# Identifying a crystal with a specified density among crystals that contain platinum

This section searches 12 crystals that contain platinum for a density of 18.672 g/cm³, with a tolerance of 0.400 g/cm³. The density of each candidate is computed in turn with the unnamed plane-wave code at the r2SCAN level.

Each candidate is listed below with its known mean atomic mass.

```
candidate          mean atomic mass (u)
Ca2PtO4 (Pbam)                     48.5
Pt9Mo (P-6m2)                     185.2
PtIrSiGe (Pm)                     122.0
Al2PtIr (Heusler)                 110.3
PtIrWMo (Pmmm)                    166.8
InAuPtSn (P3m1)                   156.4
PtIr7SiGe7 (Cm)                   129.8
Ta8Ni3Pt (I4_122)                 151.6
ZnAgPt2 (P4/mmm)                  140.9
SrGa2Pt3 (P6/mmm)                 135.4
PtGe2 (Pnnm)                      113.4
ZrNiPtSi2 (I-4m2)                  80.2
```

Earlier results for crystals that contain platinum show that those with a higher mean atomic mass mostly have a higher density. This was used to guide the choice.

1. For the first candidate, Pt9Mo, the result is 20.003 g/cm³.
2. Too high a value calls for a lower mean atomic mass. The next candidate, InAuPtSn with 156.4 u, gives 12.162 g/cm³.
3. A straight line through the last two results puts the target at a mean atomic mass of about 180.3 u. Of the crystals left, PtIrWMo comes nearest, at 166.8 u, and gives 18.483 g/cm³.

The result matches the target of 18.672 g/cm³, so this is the crystal sought. The search took three runs.